# Finding the share of As replaced by Bi that gives LiMgAs (half-Heusler) a target shear modulus

We ask at which share of As replaced by Bi the shear modulus of LiMgAs (half-Heusler) reaches 32.8 GPa, within 0.8 GPa, and answer with PBEsol calculations in SIESTA 5.4.2. Runs are available at 0, 25, 50, 75 and 100 % and at no other setting.

At 75 %, the first calculation yields 25.2 GPa. Too low so far. Lacking a direction from a single run, we calculate at 100 % and obtain 21.7 GPa. A straight line through the two latest points meets the target near 21 %. At 25 %, the closest available setting, we obtain 32.6 GPa. The result lies within the tolerance, which ends the search after three runs.